**Finding the biaxial strain in the (001) plane that gives InCuAu (Cmcm) a chosen in-plane stress**

This section describes a search for the biaxial strain in the (001) plane that brings the in-plane stress of InCuAu (Cmcm) to -1.363 GPa, within a tolerance of 0.200 GPa. All runs used PBE in SIESTA. The setting can take only the values -2, -1, +1 and +2 %, and no other values were available for the calculations.

At -2 %, the first calculation yields -2.663 GPa. At this point the value is too low. It is known that more stretching needs more tensile stress. Following this, we chose +1 %, which gives 1.197 GPa. The linear estimate based on the last two runs is about -1.0 %. At -1 %, the nearest setting available, the result is -1.281 GPa. With this, the target of -1.363 GPa is met within the tolerance, and the search is finished after three runs.